### Looking through crystals that contain hafnium for a given mean nearest-neighbour distance

Here 11 crystals that contain hafnium are checked one at a time for a mean nearest-neighbour distance of 2.6102 Å, to within 0.0200 Å, using vdW-DF-cx in SIESTA 5.4.2. For guidance, here is the known mean atomic mass of each candidate.

| candidate | structure | mean atomic mass (u) |
|---|---|---|
| Hf3SnSe8 | C2/m | 107.16 |
| HfMoTe2S2 | P-6m2 | 98.96 |
| HfSnS4 | P-3m1 | 70.91 |
| HfPtS4 | P2/m | 83.64 |
| Hf5TiN6 | P2/m | 85.36 |
| Hf3TiN4 | R-3m | 79.92 |
| Hf3NbSe8 | C2/m | 105.01 |
| HfTiO4 | Pnc2 | 48.39 |
| HfO2 | P4_2/mnm | 70.16 |
| ZrHfWN3 | Imm2 | 82.60 |
| Hf4TiSnS12 | P-1 | 70.29 |

Among crystals that contain hafnium, a higher mean atomic mass has mostly gone with a larger mean nearest-neighbour distance in earlier results. That guides the choice here. We start with Hf3SnSe8 and get 2.6376 Å. The result is too high. We move to Hf3NbSe8, whose mean atomic mass is lower at 105.01 u, and get 2.6039 Å. This crystal meets the target, and we stop.